To find the strain along [001] under uniaxial stress that brings the transverse strain of ZnS (zinc blende) to -0.5 % (tolerance 0.1 %), we ran a series of PET-OMat-S calculations in UPET 0.3.1. Only the settings -3, -1.5, +1.5 and +3 % are accessible in the present set of runs.

Our initial setting of -3 % gives 1.1 %.

At this stage the result was too high. It is known that a crystal that is stretched in one direction usually shrinks across it, so +1.5 % was chosen next, giving -0.5 %.

The result agrees with the target of -0.5 % within the tolerance, so the search stopped here.